The question addressed here is which strain along [100] under uniaxial stress brings the minimum optical phonon frequency of AlMo (Cmmm) to 103.36 cm⁻¹, to within 2.00 cm⁻¹, and it is answered by a series of PBEsol calculations with VASP. Within the present set of calculations, the setting can take only the values 0, +1.5, +3 and +4.5 %, and values in between are not accessible.

Starting at 0 %, we obtain 75.91 cm⁻¹. The extreme setting used in the first run produced a value that was too low, which leaves only one side of the range open. The run with +1.5 % follows and gives 90.92 cm⁻¹. Drawing a straight line through the two most recent results, we estimate that the target is reached near +2.7 %. We therefore run at +3 %, the closest available setting, and obtain 104.09 cm⁻¹. Since this falls inside the tolerance, the search ends, after three runs in total.